Films that contain aluminium: screening by surface energy

Which of 11 films that contain aluminium has a surface energy of 0.99 J/m², within 0.06 J/m²? The surface energy is calculated with MACE-MPA-0+D3(BJ) in MACE 0.3.16, one candidate at a time. The table lists the mean nearest-neighbour distance of every candidate, taken from earlier calculations.

| candidate | crystal structure | film | mean nearest-neighbour distance (Å) |
|---|---|---|---|
| Al5GaAs4P2(010) | Cm | 6.0 Å | 2.3584 |
| Al2SiGeO7(010) | Cm | 11.8 Å | 1.7225 |
| TaAlO4(100) | C2/m | 17.4 Å | 1.8702 |
| AlAs(001) | Pa-3 | 3.5 Å | 2.4231 |
| Al3PN2(100) | Imm2 | 8.4 Å | 1.9379 |
| Sc3Al2N5(001) | Immm | 7.6 Å | 2.0517 |
| Al2Ga3As5(11-20) | R3m | 8.1 Å | 2.4422 |
| ScAl2Ga3N6(10-10) | P31m | 4.8 Å | 1.8616 |
| AlGa4P5(100) | I-4m2 | 5.8 Å | 2.3233 |
| AlInP2(11-20) | R3m | 8.1 Å | 2.3859 |
| ZnAl4As4Se(11-20) | R3m | 6.0 Å | 2.4135 |

The candidates are films that contain aluminium. Earlier results for films that contain aluminium indicate that a larger mean nearest-neighbour distance mostly comes with a lower surface energy, and this guides which candidate is tried. The first candidate is Al3PN2(100), with a surface energy of 1.68 J/m². The next candidate, AlGa4P5(100), has a larger mean nearest-neighbour distance of 2.3233 Å and gives 1.02 J/m². This crystal is the one that was looked for. No further candidates are checked.